Using LDA in the unnamed plane-wave code, we look for the biaxial strain in the (0001) plane at which HfSeS (P3m1) reaches a mean nearest-neighbour distance of 2.532 Å, allowing 0.002 Å either way. Only a fixed set of settings is available for runs, namely -3, -1.5, 0, +1.5 and +3 %.

Starting at +1.5 %, we get 2.563 Å. Given that stretching a crystal usually moves its atoms apart, and with the last value too high, the search moves on to -1.5 %. That run gives 2.541 Å. The last two runs, joined by a straight line, point to about -2.7 %. So we take -3 %, the closest available setting, which gives 2.532 Å. That lands within the tolerance, so we are done after three runs.